Target: volume per atom of 12.668 Å³ for AlNi (CsCl type), within 0.200 Å³. Setting to vary: share of Ni replaced by Ag. Calculations with PBEsol in the unnamed plane-wave code. We can compute at 0, 25, 50, 87.5 and 100 % and at no other settings.

Started at 100 %. Result: 16.241 Å³. Too high at the first run, which sat at the edge of the settings. So we can only go one way. The next run uses 50 %. Result: 13.739 Å³.

A line through the last two points hits the target near 29 %. Closest option is 25 %. Got 12.753 Å³. Close enough to 12.668 Å³. Search done after three runs.

Here are the runs in the order they were done.

| share replaced (%) | volume per atom (Å³) |
|---|---|
| 100 | 16.241 |
| 50 | 13.739 |
| 25 | 12.753 |